# Looking through crystals that contain aluminium for a set formation energy

The task is to find, among 9 crystals that contain aluminium, one with a formation energy of -0.168 eV/atom, give or take 0.020 eV/atom. Each candidate is calculated in turn with r2SCAN in VASP. The following table shows the mean nearest-neighbour distance of each candidate. These values come from earlier calculations.

```
candidate          mean nearest-neighbour distance (Å)
TiAl6Co (P-6m2)                                   2.50
Al3Co2Ag (P2/m)                                   2.45
Al4As2PN (R3m)                                    2.22
Ti3Al4 (I4/mmm)                                   2.76
AlIn5As6 (Cm)                                     2.58
LaAl8Cu4 (I4/mmm)                                 2.63
Al2SiGeO7 (Cm)                                    1.70
AlGa2As3 (P3m1)                                   2.45
AlGa4Sb5 (Imm2)                                   2.66
```

Past calculations on crystals that contain aluminium point to a trend. A larger mean nearest-neighbour distance mostly comes with a higher formation energy. This guides the choice of candidates. First up is Al4As2PN, with a result of -0.600 eV/atom. That is too low, so the next candidate should have a larger mean nearest-neighbour distance. The choice is Al3Co2Ag, whose mean nearest-neighbour distance is 2.45 Å. It gives -0.182 eV/atom. This crystal is the one the search was looking for.